The lattice parameter c of H2C6S2I2O (P-1) as a function of pressure: search for the target value

The pressure at which the lattice parameter c of H2C6S2I2O (P-1) reaches 9.760 Å within 0.020 Å is sought. It is determined by r2SCAN+D3(BJ) calculations with the unnamed code. Results can be obtained at 0, 1.5, 3 and 4.5 GPa and at no intermediate or additional settings.

At 1.5 GPa, a value of 9.559 Å is obtained. It is known that pressure usually shortens the lattice parameters. With the current value too low, 0 GPa was therefore chosen next, and 9.765 Å was obtained. Since the target is reached within the tolerance, the search is complete.